# Strain along [110] under uniaxial stress as a handle on the band gap of ZnTe (zinc blende)

The task is to find the strain along [110] under uniaxial stress that brings the band gap of ZnTe (zinc blende) to 1.18 eV, within 0.01 eV, using PBE in SIESTA. The runs available to us cover -4.5, -3, -1.5 and 0 %, and nothing in between.

Starting with −4.5 %, the result is 1.10 eV. Because the first run used an extreme setting and undershot, every remaining candidate lies on the same side. Next up is −3 %, and it comes out at 1.18 eV. That is within the tolerance, so we stop.